The goal is a crystal with an electronic permittivity of 3.653. A deviation of up to 0.080 is accepted. There are 11 crystals that contain oxygen to choose from. We calculate them one by one with PBEsol in VASP 6.6.1. The table below gives the band gap of every candidate. These values come from earlier calculations.

| candidate | structure | band gap (eV) |
|---|---|---|
| NaAgRe2O8 | I-4 | 2.2 |
| LiAlO2 | P4_12_12 | 4.6 |
| ZrHfTiSiO8 | Imm2 | 2.2 |
| MgAlInO4 | R3m | 2.6 |
| CaZrO3 | cubic perovskite | 3.3 |
| CaCu2O2 | I4_1/amd | 1.4 |
| HfSi2GeO8 | C222 | 3.5 |
| Sr2WMoO8 | I-4 | 3.9 |
| MgSnO3 | R32 | 2.3 |
| YTaO4 | I4_1/a | 4.3 |
| Mg6ZnO7 | R-3m | 3.5 |

For crystals that contain oxygen, a larger band gap mostly goes with a lower electronic permittivity. The search uses this trend to pick candidates.

1. First comes NaAgRe2O8. Its result is 4.163.
2. Too high. The next candidate should have a larger band gap. MgAlInO4, at 2.6 eV, gives 3.642.

This is the crystal that was looked for. The search took two runs.